## A target maximum zone-centre phonon frequency without LO shift among crystals of space group P3m1

We look among 9 crystals of space group P3m1 for one whose maximum zone-centre phonon frequency without LO shift is 627 cm⁻¹, to within 20 cm⁻¹. Each candidate is calculated separately with r2SCAN in the unnamed code.

Earlier calculations give the mean nearest-neighbour distance for each candidate, as follows.

```
candidate    mean nearest-neighbour distance (Å)
Zn2CdHgS4                                  2.404
HgPbTeSe                                   2.809
WMoGe                                      2.688
Nb3VC2                                     2.147
BeCd2Se3                                   2.442
NiCuRu                                     2.507
AlGa2In3As6                                2.524
CdHgTeSe                                   2.720
ZnBeTeSe                                   2.346
```

The choice is guided by earlier results for crystals of space group P3m1, in which a larger mean nearest-neighbour distance mostly meant a lower maximum zone-centre phonon frequency without LO shift.

Zn2CdHgS4 first. Its maximum zone-centre phonon frequency without LO shift is 336 cm⁻¹. The value falls short. A smaller mean nearest-neighbour distance should help, so Nb3VC2, at 2.147 Å. It gives 631 cm⁻¹. This is the crystal that was sought, with a value matching 627 cm⁻¹.